### Searching among crystals that contain nickel for a prescribed mean nearest-neighbour distance

Which of 14 crystals that contain nickel has a mean nearest-neighbour distance of 2.558 Å, within 0.030 Å, is examined here with r2SCAN in VASP, the mean nearest-neighbour distance being calculated for one candidate at a time.

For all candidates the mean atomic mass is available beforehand, as given below.

<table>
<tr><th>candidate</th><th>structure</th><th>mean atomic mass (u)</th></tr>
<tr><td>NiPdGe</td><td>P-62m</td><td>79</td></tr>
<tr><td>CoNiCuIr</td><td>P3m1</td><td>93</td></tr>
<tr><td>Ni4Si3Ge</td><td>Pm</td><td>49</td></tr>
<tr><td>NiSiAs</td><td>half-Heusler</td><td>54</td></tr>
<tr><td>MnNi2</td><td>CdI2 type</td><td>57</td></tr>
<tr><td>Sr2NiTeO6</td><td>I4/m</td><td>46</td></tr>
<tr><td>MnNi9PdPt</td><td>P4mm</td><td>74</td></tr>
<tr><td>In2NiAg3</td><td>Pm</td><td>102</td></tr>
<tr><td>TaAl2Ni</td><td>I4/mmm</td><td>73</td></tr>
<tr><td>HfCo2NiSi4</td><td>Pm</td><td>58</td></tr>
<tr><td>NiSnN2</td><td>P3m1</td><td>51</td></tr>
<tr><td>CoNiSi2</td><td>Pmn2_1</td><td>43</td></tr>
<tr><td>NiCu9</td><td>P-6m2</td><td>63</td></tr>
<tr><td>Co2NiO4</td><td>spinel</td><td>34</td></tr>
</table>

Earlier results for crystals that contain nickel show that those with a higher mean atomic mass mostly have a larger mean nearest-neighbour distance. This trend was used to guide the choice of candidates.

1. The search is begun with CoNiSi2, giving 2.258 Å.
2. This result is too low, so a crystal with a higher mean atomic mass is taken next: TaAl2Ni, with a mean atomic mass of 73 u. It gives 2.727 Å.
3. Linear estimation based on the previous two results points to a mean atomic mass of about 62 u. Accordingly, NiCu9, with 63 u, is calculated next, giving 2.509 Å.

After three runs, the search was concluded without a match. A mean atomic mass between 63 u and 73 u is indicated for the sought crystal by the guiding rule and the data collected, but no untried candidate lies within that range. The nearest result was that of NiCu9, 2.509 Å.